The aim is to locate the pressure for which BaAlGeH (P3m1) has a lattice parameter c of 4.7935 Å, accurate to 0.0200 Å, and GPAW calculations at the MS2 level serve this purpose. It should be kept in mind that the available settings are limited to 0, 2, 4 and 8 GPa.

The search begins at 0 GPa, where the result is 5.2103 Å. The result so far was too high, and since pressure usually shortens the lattice parameters, the next run used 2 GPa, which gave 5.0918 Å.

Linear estimation from the two most recent results places the target near 7.0 GPa. The closest setting on offer is 8 GPa, where the result is 4.7990 Å. Since this meets the target of 4.7935 Å within the tolerance, the search ended here, having required three runs in all.